This record asks which of 13 films with (010) faces has a minimum direct gap of 2.395 eV, to within 0.100 eV. The minimum direct gap is calculated for one candidate at a time with PBEsol in VASP 6.6.1. Earlier calculations give the following values of mean nearest-neighbour distance for the candidates:

```
candidate           crystal structure    film  mean nearest-neighbour distance (Å)
InAlN2(010)                    Pna2_1  13.3 Å                                 1.93
Hf2In2O7(010)                    C2/m   9.0 Å                                 1.98
MgV2O6(010)                      C2/m   5.2 Å                                 1.72
Al2BAs3(010)                     Imm2  11.4 Å                                 2.22
HfO2(010)                      Pca2_1  10.0 Å                                 2.04
ZrGeO4(010)                    P2_1/c   9.3 Å                                 1.87
Y2O3(010)                        Pccn  12.1 Å                                 2.12
GaIn2As3(010)                      Cc   6.3 Å                                 2.50
CaHgF4(010)                      Cmmm  11.1 Å                                 2.22
ZnSb(010)                        Pbca  11.5 Å                                 2.60
Bi2Sb2Te3S3(010)                   Cm   8.3 Å                                 2.62
Al5InAs3P3(010)                    Cm   6.0 Å                                 2.39
Al3Ga3Sb2As3P(010)                 Cm   6.1 Å                                 2.46
```

Among films with (010) faces, a larger mean nearest-neighbour distance has mostly gone with a smaller minimum direct gap in earlier results. The search used this as a guide.

The search begins with Al2BAs3(010), whose minimum direct gap comes out at 0.727 eV. With the result too low, the next choice is MgV2O6(010), which has a smaller mean nearest-neighbour distance (1.72 Å). The calculation gives 2.575 eV. Draw a straight line through the last two results. It reaches the target near a mean nearest-neighbour distance of 1.77 Å. The closest remaining candidate is ZrGeO4(010) (1.87 Å), and it gives 2.855 eV. The rule of thumb fails for ZrGeO4(010): its result is further from the target than before. Mean nearest-neighbour distance therefore cannot be the only factor, and the search continues. With the result too high, the next choice is Hf2In2O7(010), which has a larger mean nearest-neighbour distance (1.98 Å). The calculation gives 2.840 eV. Too high. Moving to a larger mean nearest-neighbour distance, the search takes Y2O3(010), at 2.12 Å, which returns 2.456 eV. As this is close enough to the target of 2.395 eV, no further crystals were examined.